Search over thickness of a film with (001) faces for a target density of states near the Fermi level in IrMo (Pmma)

For IrMo (Pmma), the thickness of a film with (001) faces was sought at which the density of states near the Fermi level equalled 1.131 states/eV per atom to within 0.020 states/eV per atom. All runs used PBEsol in FLEUR. Before these calculations, all structures were relaxed with r2SCAN. No runs could be made outside the settings 4.8, 9.6, 14.4 and 19.2 Å.

Run one was done at 14.4 Å and gave 0.850 states/eV per atom.

Too low. A further run at 9.6 Å was made to establish the direction and returned 0.947 states/eV per atom.

The step had not gone far enough. Going on to 4.8 Å gave 1.118 states/eV per atom.

This satisfied the target value, 1.131 states/eV per atom, within the tolerance. The search was stopped after three runs.